Tuning the mean nearest-neighbour distance of KLiNb2O6 (R3) through the biaxial strain in the (0001) plane

Calculations with PBE in VASP 6.6.1 are used to find the biaxial strain in the (0001) plane at which the mean nearest-neighbour distance of KLiNb2O6 (R3) comes to 1.989 Å, within 0.001 Å. The available runs cover -3, -2, -1 and 0 % and nothing in between.

At -2 %, the first calculation yields 1.977 Å. It is known that stretching a crystal usually moves its atoms apart. With the current value too low, the search moves to 0 % and obtains 1.989 Å. The value meets the target of 1.989 Å within the tolerance. The search is complete after two runs.